## Identifying a crystal with a target volume per atom among crystals of space group Cm

Which of 11 crystals of space group Cm has a volume per atom of 35.46 Å³, within 0.70 Å³? We calculated the volume per atom with r2SCAN in the unnamed plane-wave code, one candidate at a time.

The mean atomic mass of each candidate is already known and is listed below.

| candidate | mean atomic mass (u) |
|---|---|
| Zn3Cd2Se2S3 | 67.5 |
| AlGa3PN3 | 38.6 |
| MgZn2Te2Se | 81.5 |
| HgCdTe2 | 142.1 |
| AlGa3AsPN2 | 46.3 |
| Al6SbAsP4 | 40.2 |
| TaNb2Sb3 | 122.0 |
| Zn3Be3TeSe5 | 62.1 |
| Si3Sn | 50.7 |
| KLi3Tl2I3Br3 | 90.8 |
| Ti3WSi8 | 46.0 |

For crystals of space group Cm, earlier results indicate that the volume per atom is mostly larger where the mean atomic mass is higher. The search made use of this relation.

The calculation for TaNb2Sb3, taken first, gives 21.22 Å³. With the value below the target, the search moved to HgCdTe2, a crystal with a higher mean atomic mass (142.1 u), which gives 35.38 Å³. This crystal thus satisfies the target of 35.46 Å³ within the tolerance and is the one sought.